Among 9 crystals that contain aluminium, the one with a Young's modulus of 74.5 GPa, within 9.0 GPa, is sought. Candidates are calculated one after another with LDA, using GPAW.

Earlier calculations give the following values of formation energy for the candidates.

| candidate | formation energy (eV/atom) |
|---|---|
| Al3Sb2As (I-4m2) | −0.24 |
| Ca2NbAlO6 (Fm-3m) | −3.36 |
| La2YAlO6 (R-3) | −3.69 |
| Al4CoOs3 (Im-3m) | −0.40 |
| Al2BiAs (P3m1) | −0.13 |
| Al3Rh (P-6m2) | −0.39 |
| AlGa2InS6 (R3) | −0.80 |
| Ti2AlB6 (R-3m) | −0.76 |
| HfAlCu2 (Heusler) | −0.37 |

For crystals that contain aluminium, a higher formation energy has in earlier results usually been accompanied by a lower Young's modulus. The next candidate was selected accordingly.

The first calculation, for AlGa2InS6, yields a Young's modulus of 96.7 GPa. The value exceeds the target. The next candidate therefore has a higher formation energy: Al4CoOs3, at −0.40 eV/atom, which gives 313.8 GPa. The calculation for Al4CoOs3 moved the result away from the target, in contradiction to the rule of thumb. The formation energy alone does not decide the outcome, and further candidates are calculated. To lower the result, a candidate with a higher formation energy is selected: Al2BiAs (−0.13 eV/atom), giving 70.8 GPa. This crystal is therefore the one sought.